Target: an effective electron mass of 0.32 mₑ ± 0.01 mₑ, sought among 10 crystals of space group R3m. Each candidate is a separate TASK calculation in VASP 6.6.1. The crystal structures had been relaxed beforehand with r2SCAN, not with the method used for these calculations. For each candidate, the band gap is already known from earlier calculations and is given here.

```
candidate,band gap (eV)
Sc2GaIn2N5,1.9
Al5As2PN2,0.4
IrHS2,2.0
AlCdSbS,1.4
Al7As3P4,2.1
CuSiBiS,0.7
Ga7As3P4,1.9
Al4AsP3,2.2
Al3GaSb3P,1.2
ZnAlSbS,1.0
```

The choice was guided by earlier results for crystals of space group R3m: where the band gap is larger, the effective electron mass is mostly larger as well.

Ga7As3P4 is calculated first and gives 0.22 mₑ. As the result falls short of the target, the next candidate has a larger band gap. Al4AsP3 (2.2 eV) yields 0.32 mₑ. The search ends with this crystal, whose result is within the tolerance.